We want the biaxial strain in the (100) plane at which the band gap of RbK5S6 (Amm2) reaches 1.773 eV, within 0.006 eV. r2SCAN+D4 calculations in the unnamed plane-wave code answer this. Only a fixed set of settings is available: -4.5, -3, -1.5 and 0 %.

The search starts at 0 %, with a result of 1.806 eV.

The first run used a setting at one end of the range and gave a value that is too high. Only settings on one side remain. The next run therefore uses -3 %, which gives 1.732 eV.

A straight line through the last two runs reaches the target at about -1.3 %. The nearest available setting is -1.5 %. It gives 1.775 eV.

Target met: -1.5 % yields 1.775 eV. This takes three runs.